Search over biaxial strain in the (001) plane for the minimum direct gap of GeO2 (rutile)

Sought: the biaxial strain in the (001) plane that gives GeO2 (rutile) a minimum direct gap of 1.36 eV ± 0.02 eV. Method: PBEsol. Program: VASP. Calculations are available only at -1.5, 0, +1.5 and +3 %.

Run 1: 0 %, result 1.56 eV.

Above target, direction unknown. A second run at +3 % gives 1.35 eV.

This satisfies the tolerance for the target value 1.36 eV, and the search ends after two runs.